We have 13 crystals with the zinc-blende structure. We want one with a maximum zone-centre phonon frequency without LO shift of 147 cm⁻¹, give or take 20 cm⁻¹. Each candidate is calculated separately with PET-MAD-S 1.6+D3(BJ) in UPET 0.3.1. Here is the volume per atom of each candidate. We know these from earlier calculations.

| candidate | volume per atom (Å³) |
|---|---|
| GaSb | 28.41 |
| ScN | 14.25 |
| InP | 25.35 |
| ScAs | 27.49 |
| AlSb | 29.11 |
| CdTe | 34.51 |
| InSb | 34.42 |
| ScP | 25.55 |
| BP | 11.55 |
| ZnO | 11.67 |
| SiSn | 27.02 |
| AlP | 20.24 |
| AlN | 10.33 |

Earlier results for crystals with the zinc-blende structure show a trend. Those with a larger volume per atom mostly have a lower maximum zone-centre phonon frequency without LO shift. We use this to guide the choice.

First up is ScN, which gives 505 cm⁻¹. Above target. We go to AlSb, with its larger volume per atom of 29.11 Å³, and get 311 cm⁻¹. Too high. We move to CdTe, whose volume per atom is larger at 34.51 Å³. That gives 138 cm⁻¹. This is close enough to 147 cm⁻¹. So this crystal is the one we wanted.